### Finding the right pressure for a chosen effective electron mass in Sc2SeO2 (I4/mmm)

The goal is an effective electron mass of 3.311 mₑ for Sc2SeO2 (I4/mmm), give or take 0.030 mₑ. The question is what pressure gets there. We use PBE calculations in SIESTA to find out. Runs were possible at a fixed set of settings only. These were 0, 5, 10 and 15 GPa.

The search begins at 0 GPa, with a result of 3.200 mₑ. The search began at an extreme setting. The result came out too low. Only settings on one side can raise it, so 10 GPa is next. The new value is 3.500 mₑ. Draw a straight line through the last two points. It reaches the target near 3.7 GPa. At 5 GPa, the nearest option, the result is 3.314 mₑ. The target is reached, and the search ends after three runs.